At what biaxial strain in the (10-10) plane does TaN (P-62m) reach a strain normal to the plane of 1.2 %, within 0.1 %? I addressed this with a series of PET-OMat-S calculations in UPET. Calculations can be carried out only at the following settings: -1.5, -0.75, +0.75 and +1.5 %.

My first run used -0.75 % and gave a value of 0.6 %.

Given that a crystal that is stretched in a plane usually gets thinner across it, and that the value so far was too low, the appropriate next setting was -1.5 %. At this setting I found 1.2 %. The result agrees with the target within the tolerance, and the search was complete after two runs.